I want the pressure that brings the lattice parameter a of Ni2AuIr (Pmmm) to 2.699 Å, within 0.001 Å, and I find it through SevenNet-0 calculations in SevenNet. In this workflow I am limited to the settings 0, 1.5, 3 and 4.5 GPa.

At 0 GPa, the first calculation yields 2.710 Å.

So far the result has been too high. Pressure usually shortens the lattice parameters, which is why I chose 1.5 GPa for the next run. The result was 2.704 Å.

A straight line through the last two runs reaches the target at about 2.8 GPa. The nearest available setting is 3 GPa, which gives 2.699 Å.

With 2.699 Å at 3 GPa, the target of 2.699 Å is reached within tolerance after three runs.

Below is the full list of runs described above, from first to last.

```
pressure (GPa)  a (Å)
0               2.710
1.5             2.704
3               2.699
```